The question is at what strain along [11-20] under uniaxial stress the density of HfTaMoC3 (P-3m1) equals 12.35 g/cm³, give or take 0.01 g/cm³. Each run is a PBEsol calculation in GPAW 26.7.0. The available settings are -2.25, -1.5, -0.75 and 0 %, and no others.

Run one is at 0 % and yields 12.26 g/cm³.

The value so far is too low. Since stretching a crystal usually lowers its density, the next setting to try is -1.5 %. It gives 12.35 g/cm³.

That matches 12.35 g/cm³ within the tolerance, so no more runs are needed.